Finding a target minimum direct gap among crystals of space group R-3m

Calculations with LAK in VASP, one candidate at a time, should find which of 8 crystals of space group R-3m has a minimum direct gap of 1.394 eV within 0.090 eV. We use crystal structures that PBE+D3(BJ) relaxed beforehand. For every candidate, we already know the mean atomic mass, listed here:

```
candidate	mean atomic mass (u)
PbI2	154
CdCl2	61
Sc2Te3	95
Bi2Te3	160
Bi2Se3	131
Bi2Te2Se	150
Bi2TeSe2	141
Bi2S3	103
```

Among crystals of space group R-3m, a higher mean atomic mass mostly goes with a smaller minimum direct gap, as earlier results show. The search uses this to choose its candidates.

Starting with Bi2Te3, we find a minimum direct gap of 0.570 eV. This is too low, so the next candidate has a lower mean atomic mass: Bi2TeSe2, with 141 u. It gives 1.020 eV. A straight line through the last two results puts the target at a mean atomic mass of about 125 u. Among the crystals left, Bi2Se3 comes nearest with 131 u, and it gives 0.712 eV. With Bi2Se3, the result departs from the target despite the rule of thumb, so the mean atomic mass alone does not settle it. A lower mean atomic mass should raise the value, so we try Sc2Te3 (95 u) and find 1.352 eV. That matches the target of 1.394 eV, and the search stops after four runs.